### The mean nearest-neighbour distance across crystals of space group R3m: finding a match to a target

Using r2SCAN in VASP, we calculate the mean nearest-neighbour distance of 15 crystals of space group R3m one at a time until one comes to 2.71 Å, within 0.03 Å.

For each candidate the mean atomic mass is known in advance, as shown in the following table.

| candidate | mean atomic mass (u) |
|---|---|
| Zn4CdSe2S3 | 62.81 |
| CaTiO3 | 27.19 |
| ZrHf2N2 | 95.24 |
| AlCuSeS | 50.39 |
| Al3GaSbAs3 | 62.15 |
| InCdSbSe | 106.99 |
| LuScO3 | 53.58 |
| Al3GaSb3As | 73.86 |
| NbAg3Te3S | 103.92 |
| ZrTiSn2O6 | 47.25 |
| MoSiC2 | 37.01 |
| Ti5Nb2C3N4 | 36.94 |
| Al2GaIn2P5 | 50.82 |
| MgCdO2 | 42.18 |
| InNiAg2Au | 117.24 |

The choice is guided by what earlier results show for crystals of space group R3m, namely that a higher mean atomic mass mostly comes with a larger mean nearest-neighbour distance.

We start with ZrTiSn2O6, whose mean nearest-neighbour distance comes out as 2.00 Å. The result lies below the target. We therefore move to InCdSbSe, with a higher mean atomic mass of 106.99 u, and obtain 2.71 Å. So this crystal is the answer, matching 2.71 Å closely enough.